At what biaxial strain in the (0001) plane does the density of WSeS (P-3m1) come to 8.56 g/cm³, within 0.03 g/cm³? The runs below, done with PBE+D3(BJ) in VASP, answer this. Keep in mind that we can run it at -1.5, 0, +1.5 and +3 %, and at no other setting.

The first setting tried was 0 %, and it gave 8.77 g/cm³. The value so far is too high. Since stretching a crystal usually lowers its density, the next setting belongs on the side that corrects this, so I tried +1.5 %, which gives 8.55 g/cm³. That meets the target within the tolerance, so there was no need to go further. In all, the search used two runs. Between the runs, an interpolation puts exactly 8.56 g/cm³ at about +1.43 %.